A crystal with the wanted transverse speed of sound among crystals of three elements

Question: which of 12 crystals of three elements has a transverse speed of sound of 3.615 km/s, within 0.100 km/s? The transverse speed of sound is calculated for one candidate at a time, with HSE06 in VASP. Earlier calculations give the mean nearest-neighbour distance of each candidate:

```
candidate              mean nearest-neighbour distance (Å)
ZrSiSe4 (I4_1/amd)                                  2.3475
B2AsN (P-4m2)                                       1.7718
NbRuBi (half-Heusler)                               2.6980
ZrSiO4 (I4_1/amd)                                   1.7075
CdSiP2 (I-42d)                                      2.3309
TaIrSi (half-Heusler)                               2.5548
ZrSiS4 (I4_1/amd)                                   2.1998
Cd2TeS (I-42d)                                      2.6344
Mg4Te3S (Cm)                                        2.6269
ZrIrSb (half-Heusler)                               2.7285
TiIrSb (half-Heusler)                               2.6438
TaIrSn (half-Heusler)                               2.6735
```

Guide for the choice: in earlier results for crystals of three elements, a larger mean nearest-neighbour distance mostly comes with a lower transverse speed of sound.

For ZrSiSe4, taken first, the transverse speed of sound is 2.684 km/s.

The result is below target. Next comes ZrSiS4, whose mean nearest-neighbour distance is smaller at 2.1998 Å, and it gives 3.678 km/s.

Match found. The search ends with this crystal.